The goal was to identify which of 11 crystals of space group Pm-3 that contain platinum has a bulk modulus of 162.40 GPa to within 3.00 GPa. For this purpose, the bulk modulus was calculated with PET-OMAD-S in UPET 0.3.1, one candidate after another. The candidates and their formation energy, taken from earlier calculations, are summarised in the following table.

```
candidate  formation energy (eV/atom)
Ta6GaPt                         -0.30
Nb6AlPt                         -0.33
AgPtMo6                          0.12
CuPtMo6                         -0.01
PtMo6Si                         -0.28
PtRhMo6                         -0.06
Ta6AlPt                         -0.31
Nb6AuPt                         -0.29
AlPtW6                          -0.07
PtIrMo6                         -0.10
TiPtMo6                         -0.10
```

Earlier results for crystals of space group Pm-3 that contain platinum show that those with a higher formation energy mostly also have a higher bulk modulus, and this trend guided the choice among the candidates. The initial calculation, for Ta6AlPt, gives 194.68 GPa. This is above the target, so we turned to a crystal with a lower formation energy, namely Nb6AlPt (-0.33 eV/atom), which gives 162.71 GPa. Its value matches the target of 162.40 GPa within the tolerance, so this is the crystal that was sought.